## Finding the share of W replaced by Ta that gives PtW3 (Pm-3n) a target lattice parameter a

The question is at which share of W replaced by Ta the lattice parameter a of PtW3 (Pm-3n) reaches 5.147 Å, within 0.008 Å. I answered it with BEEF-vdW calculations in VASP. The only settings I can do runs at are 0, 16.7, 66.7, 83.3 and 100 %.

I started at 16.7 % and got 5.072 Å.

That falls short of the target. With only one run the direction is unknown, so I checked 83.3 %, which gives 5.174 Å.

A linear estimate from the last two runs gives roughly 66 %, so the next run was at 66.7 %, the closest I can do, with 5.149 Å.

This is close enough to 5.147 Å, so no further runs were needed.